We look for the biaxial strain in the (0001) plane that brings the energy above the undeformed crystal of Se (P3_221) to 0.97 meV/atom (tolerance 0.06 meV/atom), calculating with r2SCAN+D3(BJ) in GPAW. Runs are restricted to -1, -0.5, +0.5 and +1 %, and no other settings can be requested.

Starting at +0.5 %, the result is -0.16 meV/atom. Too low, but one run alone gives no direction. A second run at +1 % gives -0.19 meV/atom. This step increased the distance to the target, so we try -0.5 % instead and get 0.41 meV/atom. The change was in the right direction but too small. A run at -1 % yields 0.99 meV/atom. This meets the target of 0.97 meV/atom within tolerance, and the search ends after four runs in total.

The following table gives every run from this page in the order it was made.

```
strain (%),energy above the undeformed crystal (meV/atom)
0.5,-0.16
1,-0.19
-0.5,0.41
-1,0.99
```